**Search for the biaxial strain in the (110) plane that gives PbF2 (fluorite) a target strain normal to the plane**

At which biaxial strain in the (110) plane does PbF2 (fluorite) have a strain normal to the plane of 1.81 %? A deviation of up to 0.20 % is accepted. The search uses WC calculations run in GPAW. Runs are possible only at the following settings: -1.6, -0.8, +0.8 and +1.6 %.

The first setting is +1.6 %. It yields −1.81 %. The last result was too low. It follows from physics that a crystal that is stretched in a plane usually gets thinner across it. The search accordingly proceeds to −0.8 %. The run gives 0.91 %. By a straight line through the last two points, the target lies near −1.59 %. −1.6 % is the nearest setting available. It yields 1.84 %. This matches the target of 1.81 % closely enough. The search ends.